### Finding a crystal with a chosen minimum direct gap among crystals that contain silicon

We search 8 crystals that contain silicon for a minimum direct gap of 0.504 eV, within 0.100 eV. Each candidate needs its own calculation. These use r2SCAN in VASP 6.6.1. Structure relaxation was done separately, with PBE. We already have the mean atomic mass of each candidate. The table shows these values.

| candidate | mean atomic mass (u) |
|---|---|
| Si7Ge3 (Cm) | 41.45 |
| CdSi2GeO7 (C2) | 32.11 |
| MgSiN2 (I-42d) | 20.10 |
| SrCa2MgSi2 (Pmn2_1) | 41.38 |
| Zn2SiSnO6 (R3) | 37.35 |
| Si5Ge3 (P3m1) | 44.79 |
| SnSiO4 (F222) | 35.13 |
| Mg4SiSnO8 (C2/m) | 26.57 |

We know something about crystals that contain silicon from earlier results. When their mean atomic mass rises, their minimum direct gap mostly falls. So a candidate with a higher mean atomic mass likely has a smaller minimum direct gap.

The first candidate is Si7Ge3. Its minimum direct gap comes out as 1.076 eV. The result is above the target. The next candidate should have a higher mean atomic mass. We take Si5Ge3, whose mean atomic mass is 44.79 u. It gives 0.595 eV. The value agrees with 0.504 eV within the tolerance. So this crystal is the one we wanted.